To establish the strain along [0001] under uniaxial stress at which the effective hole mass of W4Se5S3 (P3m1) equaled 0.68 mₑ to within 0.01 mₑ, a series of LDA calculations was run in PySCF. All calculations used structures previously relaxed with r2SCAN+D3(BJ). Only the settings 0, +0.75, +1.5 and +2.25 % were available for the calculations.

The first run, at +0.75 %, gave 0.71 mₑ. With the value above the target and only one run available, the direction was unknown. A second run at 0 % gave 0.68 mₑ. This value fell within the tolerance, so the search was concluded after two runs.